For CoHSe2 (Cmcm), the lattice parameter c is to be brought to 4.6905 Å, within 0.0050 Å, by choice of pressure. Each run is a calculation with r2SCAN in VASP. The set of settings for which results can be obtained is limited to 0, 2.5, 5 and 10 GPa.

The search begins at 0 GPa, where the value is 4.7558 Å. With the value too high, the next setting is chosen on the side indicated by physics: pressure usually shortens the lattice parameters. This gives 5 GPa, with the result 4.6920 Å. The deviation from the target 4.6905 Å is within the tolerance. The search ends here.